The question here is at which biaxial strain in the (001) plane the Fermi velocity of FeNi (P4/mmm) comes to 5.444 ×10⁵ m/s, to within 0.020 ×10⁵ m/s. Calculations with r2SCAN in VASP 6.6.1 are used to find it. Keep in mind that runs are possible at -4.5, -3, -1.5 and 0 % and at no other settings.

The first run, at 0 %, gives 5.227 ×10⁵ m/s. Since the first run sat at an extreme setting and gave too low a value, only one direction is left to search. The next run used -1.5 %. It gave 5.441 ×10⁵ m/s. With this, the target of 5.444 ×10⁵ m/s is met within the tolerance, and we stop.